Target: density of ZrMoSe4 (P-6m2) at 6.42 g/cm³ ± 0.02 g/cm³. Variable: biaxial strain in the (0001) plane. Method LDA, program SIESTA. Runs are available only at -2, -1, 0, +1 and +2 %.

First run at +2 % gives 6.25 g/cm³. 0 % was chosen next because stretching a crystal usually lowers its density and the value so far is too low. It gives 6.41 g/cm³. Result 6.41 g/cm³ at 0 %, within tolerance. Search ends.